The question here is which of 9 crystals that contain cadmium has a mean nearest-neighbour distance of 1.953 Å, to within 0.010 Å. We calculate the mean nearest-neighbour distance for one candidate at a time with MACE-MPA-0+D3(BJ) in MACE 0.3.16.

For every candidate, the mean atomic mass is known in advance and is listed below.

\begin{tabular}{lrr}
\hline
candidate & structure & mean atomic mass (u) \\
\hline
Ga4CdSb4S & R3m & 91.04 \\
CdHg4Te5 & Imm2 & 155.28 \\
Zn2Cd2TeSe3 & R3m & 90.01 \\
ZnCdHg2Te4 & Pmm2 & 136.17 \\
CdTiO3 & R-3 & 41.65 \\
CaY4CdSe8 & F-43m & 81.42 \\
Cd5HgS6 & Pm & 79.58 \\
Zn2CdHgSe3S & Pm & 89.09 \\
Cd2SeS & Cm & 83.96 \\
\hline
\end{tabular}

For crystals that contain cadmium, previous results suggest that the mean nearest-neighbour distance is usually larger when the mean atomic mass is higher. This steers the search. We start with Zn2Cd2TeSe3, which gives 2.554 Å. Since the value is too high, a crystal with a lower mean atomic mass comes next. That is CdTiO3, at 41.65 u, and it yields 1.952 Å. This is the crystal in question, found after two runs.